# Data on ZnTe (zinc blende): band gap versus strain along [111] under uniaxial stress

The aim here is to find the strain along [111] under uniaxial stress at which the band gap of ZnTe (zinc blende) reaches 1.060 eV within 0.009 eV, using PBEsol calculations in VASP. Runs are available at 0, +1, +2 and +3 % and at no other settings, which means the setting in question can only be one of these.

The search begins at 0 %, where the result is 1.235 eV.
The first run sat at one end of the available settings, and its value came out too high. That left settings on one side only, so the search moved to +1 %, which gave 1.180 eV.
A linear estimate from the last two results places the target near +3.2 %. The closest setting available is +3 %, where the value is 1.056 eV.
This lies within the tolerance, so the search ends here after three runs.